The target is a lattice parameter c of 7.5763 Å ± 0.0060 Å for ReWO6 (P4/mmm). The required pressure is found from PBE runs in SIESTA. Calculations are available only at 0, 3, 6, 9 and 12 GPa.

The first run, at 0 GPa, gives 7.6037 Å. The value is too high. Since pressure usually shortens the lattice parameters, the next setting is 6 GPa, which gives 7.5449 Å.

Linear estimation puts the target at about 2.8 GPa. The nearest setting available is 3 GPa, giving 7.5739 Å. This meets the target of 7.5763 Å within tolerance, ending the search after three runs.